We want to find which of 13 crystals of space group Cc has a band gap of 1.0 eV, within 0.1 eV. We calculate the band gap for one candidate at a time with PBE+D3(BJ) in GPAW 26.7.0. The crystal structures come from an earlier relaxation with PBEsol. For every candidate, the mean atomic mass is already known. The table shows these values.

```
candidate   mean atomic mass (u)
Si2GeN4                       26
Ge2SiN4                       33
Cd4SiS6                       61
In2S3                         65
Ga2S3                         47
Al2GaSb3                      81
AlGaInAs2P                    65
Hg2SeS                       128
Al2GaAs3                      58
Al2S3                         30
Al2GaP3                       36
AlGaInN3                      42
ZnP2O6                        25
```

The choice follows a trend from earlier results. In crystals of space group Cc, the band gap is mostly smaller when the mean atomic mass is higher. We start with Si2GeN4, whose band gap comes out at 3.4 eV. To bring the result down, we look for a crystal with a higher mean atomic mass. Al2GaSb3, at 81 u, gives 1.0 eV. The search stops here, after two runs, because this crystal meets the target closely enough.